For Al5In2Sb6As (Cm), the question is which share of Sb replaced by P gives a mean nearest-neighbour distance of 2.39 Å, to within 0.01 Å. It is answered with PBEsol calculations in the unnamed plane-wave code. The choice of setting is confined to 0, 33.3, 50, 83.3 and 100 %.

The first run, at 0 %, gives 2.63 Å.

Too high at the first, end-of-range setting. That leaves settings on one side only. The next, 33.3 %, gives 2.52 Å.

A straight line through the last two runs reaches the target at about 73 %. The nearest available setting is 83.3 %, which gives 2.42 Å.

By a linear estimate the target lies at about 98 %. The nearest setting is 100 %, and it returns 2.39 Å.

That is close enough to 2.39 Å, and the search finishes here.